This search looks for the biaxial strain in the (0001) plane that brings the minimum direct gap of WMoTe2Se2 (P3m1) to 1.265 eV within 0.020 eV, using VASP 6.6.1 with rev-vdW-DF2. You can choose from -1.5, 0, +1.5 and +3 %. Other settings cannot be run.

We start at 0 % and get 1.123 eV. Too low so far. A second run at +3 % will show which direction to take, and it gives 0.883 eV.

Going by a straight line through the two latest results, the target should be at roughly −1.8 %. So we take −1.5 %, the nearest available, and obtain 1.268 eV. This meets the target within the tolerance. The search took three runs in total.